To find the strain along [100] under uniaxial stress at which LiMnRhO4 (Imma) has a band gap of 0.223 eV (within 0.009 eV), I ran PBEsol calculations in Quantum ESPRESSO. Calculations can only be done at -2, -1, 0, +1 and +2 %.

The first run, at 0 %, gives 0.318 eV. That is too high, and one run does not show which way to go, so the second run is at -2 %. It gives 0.219 eV. That meets the target within the tolerance, and the search ends there. The runs, interpolated, place exactly 0.223 eV at around -1.92 %.